The task is to find the share of In replaced by Al at which GaIn3AsP3 (Cm) has a lattice parameter c of 6.81 Å, within 0.02 Å. I use PBE calculations in the unnamed plane-wave code for it. Keep in mind that the setup allows 0, 33.3, 66.7 and 100 % and nothing else.

My first run is at 33.3 %. It gives 7.11 Å.

That is too high, and one run does not tell me which way to go, so I make a second run at 66.7 %. It gives 6.94 Å.

Drawing a straight line through the last two results, I expect the target near 92 %. I run the nearest available setting, 100 %, and get 6.81 Å.

This lies within the tolerance, so I stop the search.